We search for the share of S replaced by Se that brings the mean nearest-neighbour distance of MgS (rock salt) to 2.67 Å within 0.01 Å, using rSCAN in GPAW 26.7.0. We can run calculations only at 0, 50, 75 and 100 %.

A first calculation at 0 % returns 2.60 Å. Because the first run sits at an end of the range and falls short, the search continues on the one remaining side. Setting 75 % follows and yields 2.70 Å.

A straight line through the last two runs reaches the target at about 52 %. The nearest available setting is 50 %, which gives 2.67 Å. That result meets the tolerance, and the search ends after three runs.

The table below lists every run described above, in the order we made them.

| share replaced (%) | mean nearest-neighbour distance (Å) |
|---|---|
| 0 | 2.60 |
| 75 | 2.70 |
| 50 | 2.67 |